Mg2SiSnO6 (R3): band gap against biaxial strain in the (10-10) plane

At which biaxial strain in the (10-10) plane does the band gap of Mg2SiSnO6 (R3) reach 3.286 eV, within 0.010 eV? Calculations with PBE in GPAW answer this. The available settings are 0, +0.75, +1.5 and +2.25 %, and no others.

First run: 0 %. Result: 3.411 eV. Run one used an end setting and came out too high. That leaves settings on one side only. Next is +1.5 %, which gives 3.291 eV. The value lies within the tolerance, so we stop.